The question here is at which strain along [001] under uniaxial stress the electronic permittivity of AlAs (zinc blende) reaches 9.645, within 0.010. Calculations with PBE in Quantum ESPRESSO 7.5 answer it. Keep in mind that we can only run the calculations at 0, +1.5, +3 and +4.5 %, so the answer has to be one of those settings.

Starting at +3 %, the value is 9.719. Too high so far. To see which way the value moves, a second run was made at 0 %, with the result 9.588. A straight line through the last two runs reaches the target at about +1.3 %. The nearest setting available is +1.5 %, which gives 9.640. That is close enough to 9.645, so no further runs were needed.